There are 14 crystals of three elements to choose from, and the aim is an elastic constant C33 of 32 GPa, within 7 GPa. Each candidate's elastic constant C33 is computed separately at the MACE-MPA-0+D3(BJ) level in MACE.

The table below lists the mean nearest-neighbour distance of each candidate, taken from calculations carried out previously.

| candidate | structure | mean nearest-neighbour distance (Å) |
|---|---|---|
| GePTe3 | R-3 | 2.614 |
| Bi3SbS6 | R-3m | 2.732 |
| SnSiO4 | P-3m1 | 1.741 |
| GeSeS | P3m1 | 2.467 |
| SiPbN2 | P3m1 | 1.891 |
| Ga2SeS | P-6m2 | 2.404 |
| PtSnS4 | P3m1 | 2.481 |
| As4Te3S3 | R3m | 2.703 |
| BiPTe2 | P3m1 | 2.904 |
| AlBP2 | P-4m2 | 2.080 |
| Cd2PbI6 | R3m | 3.081 |
| Li2PdH4 | I4/mmm | 1.804 |
| In4Se3S | R3m | 2.630 |
| LuYO3 | P3m1 | 2.237 |

The choice is guided by earlier results for crystals of three elements, in which the elastic constant C33 is mostly lower where the mean nearest-neighbour distance is larger.

1. The first candidate is As4Te3S3, whose elastic constant C33 comes out at 46 GPa.
2. As the result exceeds the target, the next candidate should have a larger mean nearest-neighbour distance. Bi3SbS6, with 2.732 Å, yields 29 GPa.

At 29 GPa, the result for Bi3SbS6 meets the target, and the search is complete after two runs.